The question for this part of the work was at what shear strain between [0001] and [1-100] the band gap of SiC (P3m1) comes to 2.385 eV, within 0.010 eV. We answered it with G0W0@PBEsol calculations in VASP 6.6.1. The geometries entering these calculations come from an earlier relaxation with PBEsol. The calculations could only be carried out at 0, +1.12, +2.25 and +3.38 %, so the answer has to be read from these settings.

A first run at 0 % yielded 2.593 eV. Since the first result was too high and had come from a setting at the edge of the range, every remaining candidate lay on a single side of it. The search moved to +2.25 %, and this run gave 2.461 eV. From a linear estimate based on the last two runs we expected the target at about +3.5 %, so we ran at +3.38 %, the closest setting available, and obtained 2.387 eV. Since this is within the tolerance, the search was complete.